A worked search: matching a target Debye temperature among crystals that contain tantalum

The task is to pick, from 15 crystals that contain tantalum, the one whose Debye temperature is 307 K within 10 K. We work through the candidates one by one, using PET-OMAD-S in UPET.

From earlier calculations, we already know the mean nearest-neighbour distance of each candidate. They are listed here.

```
candidate           mean nearest-neighbour distance (Å)
TaNb3P4 (C2)                                      2.516
TaAl3 (I4/mmm)                                    2.708
TaNbC2 (P4/nmm)                                   2.202
TiTaSi2 (P-6m2)                                   2.650
Ta3Al5 (Pmmm)                                     2.734
TiTaWC3 (I4mm)                                    2.123
ZrTa2C3 (Immm)                                    2.229
Ta2Mo (CdI2 type)                                 2.746
Ta3Mo3CN5 (P2)                                    2.180
HfTa3CN3 (Pm-3m)                                  2.208
Ta6Si2B (P-62m)                                   2.537
TaSi5Ge6 (C2)                                     2.413
Zr2TaNbN4 (P2_1/m)                                2.204
Ta2Mo (Fmmm)                                      2.712
TaGe (rock salt)                                  2.598
```

For crystals that contain tantalum, earlier results suggest that a larger mean nearest-neighbour distance usually goes with a lower Debye temperature. This helps us decide which candidate to try.

1. Our first calculation is for Ta2Mo (Fmmm), with a result of 226 K.
2. Since the value falls short, we look for a smaller mean nearest-neighbour distance. Ta6Si2B has 2.537 Å, and its result is 371 K.
3. If the mean nearest-neighbour distance and the result were linked by a straight line, the target would sit at about 2.614 Å. We choose TaGe, whose mean nearest-neighbour distance of 2.598 Å is closest, and get 261 K.

The search is now finished, and it has not found the crystal we were after. From the rule behind the search and the values computed so far, the mean nearest-neighbour distance should fall between 2.537 Å and 2.598 Å. Checking the remaining candidates shows that none of them is in this range. The nearest result came from TaGe, at 261 K.